Which of the crystals that contain lanthanum has the wanted effective hole mass?

In this exercise, the effective hole mass of 8 crystals that contain lanthanum is calculated one at a time with LDA in CP2K until one comes within 0.100 mₑ of 3.629 mₑ. The crystal structures were relaxed beforehand with r2SCAN, a different method from the one used for these values.

From earlier calculations, the band gap is already known for each candidate:

```
candidate	band gap (eV)
LaScAl2O6 (P4/mmm)	1.894
LaAl2BiO6 (P4/nbm)	2.731
La2Ti2O7 (Cmc2_1)	2.746
LaAl2BiO6 (P4_2/mcm)	2.646
LaSc3Bi2O9 (Cm)	2.145
KLaTiO4 (P4/nmm)	2.343
LaTiNO2 (Pmma)	0.658
Na2La2Ti3O10 (I4/mmm)	2.032
```

To pick the next candidate, we use a trend seen in earlier results for crystals that contain lanthanum: a larger band gap mostly comes with a larger effective hole mass.

First, LaSc3Bi2O9 is calculated, giving 1.254 mₑ. With the value below the target, LaAl2BiO6 (P4/nbm) is chosen for its larger band gap of 2.731 eV. It yields 1.019 mₑ. Moving to LaAl2BiO6 (P4/nbm) took the value away from the target. Since band gap does not tell the whole story, the search continues. Since the result is too low, we pick a crystal with a larger band gap, namely La2Ti2O7 (2.746 eV), and get 3.651 mₑ. This crystal matches the target of 3.629 mₑ within the tolerance, so it is the one we were looking for.